The question for O (C2/m) is at which pressure its lattice parameter a reaches 5.707 Å, within 0.040 Å. We answer it with HSE06+D3 calculations in VASP 6.6.1. Runs exist for 0, 1.5, 3, 4.5 and 6 GPa and for no other settings, so the question has to be answered on this grid.

At 0 GPa, the starting point, the result is 6.045 Å. Our current result is too high. We know from physics that pressure usually shortens the lattice parameters. This points to 1.5 GPa as the next setting, and the calculation gives 5.694 Å. Since this lies within the tolerance, no further runs are needed. In total the search took two runs. If we interpolate between the runs, the value 5.707 Å itself is reached at roughly 1.44 GPa.